Aim: among 9 crystals that contain aluminium, find one with a band gap of 2.725 eV, within 0.100 eV. Candidates are calculated one by one with LDA in CP2K. The structures were relaxed beforehand with r2SCAN, a different method.

Each candidate's mean atomic mass is known beforehand and listed below.

| candidate | structure | mean atomic mass (u) |
|---|---|---|
| CdAl2O4 | spinel | 32.91 |
| AlIn2N3 | P3m1 | 49.77 |
| ScZn2Al2InO8 | C2/m | 33.75 |
| AlN | wurtzite | 20.49 |
| Mg3ScAl3In2O12 | Cm | 29.54 |
| Zr4Al3C6 | P6_3/mmc | 39.84 |
| Al2Ga3InSb6 | Cm | 92.38 |
| Zn3AlInO6 | R3m | 39.45 |
| AlCu3 | Pmmm | 54.41 |

Among crystals that contain aluminium, those whose mean atomic mass is higher have mostly shown a smaller band gap in earlier results. The search uses this as a guide.

Starting with AlN, the calculated band gap is 4.346 eV. This is too high. The next candidate should have a higher mean atomic mass. Zr4Al3C6, at 39.84 u, gives 0.000 eV. Linear estimate: a mean atomic mass of about 27.71 u. Nearest remaining candidate Mg3ScAl3In2O12 (29.54 u), result 2.945 eV. The linear estimate from the last two results is a mean atomic mass of about 30.31 u. The closest remaining candidate is CdAl2O4, at 32.91 u: 2.704 eV. This crystal is the one the search was looking for.